# A search among sheets that contain selenium for a given effective hole mass

Among 12 sheets that contain selenium, we look for an effective hole mass of 0.40 mₑ, within 0.01 mₑ, and run PBEsol in CP2K on one candidate at a time.

Earlier calculations give the band gap of each candidate, as the table lists.

```
candidate    band gap (eV)
WMoSe4               1.539
PtSnSe4              0.818
WMoSe3S              1.633
Mo3Se2S4             1.736
GaSe                 2.001
WMoSe2S2             1.669
Pt2Sn2Se7S           0.802
Pt2Sn2Se5S3          0.780
WMoSeS3              1.801
BiSbSe3              0.599
PtSnSeS3             1.041
Sn3Se2S4             0.933
```

The search draws on earlier results for sheets that contain selenium, in which the effective hole mass is mostly larger where the band gap is larger. The first candidate is WMoSe3S, and its effective hole mass comes out as 0.51 mₑ. Since the value lies above the target, we choose a smaller band gap and calculate WMoSe4 (1.539 eV), which gives 0.51 mₑ. Too high. The next candidate, PtSnSeS3, has a smaller band gap (1.041 eV) and yields 0.46 mₑ. The result exceeds the target. We therefore pick Sn3Se2S4, whose band gap is smaller at 0.933 eV, and obtain 0.48 mₑ. Sn3Se2S4 breaks the rule of thumb, since its result moves away from the target. Other factors besides the band gap matter, so the search continues. Since the value lies above the target, we choose a smaller band gap and calculate PtSnSe4 (0.818 eV), which gives 0.43 mₑ. A linear estimate from the last two results suggests a band gap of about 0.749 eV. Among those left, Pt2Sn2Se5S3 is nearest, at 0.780 eV. Its result is 0.40 mₑ. This crystal meets 0.40 mₑ, and the search concludes.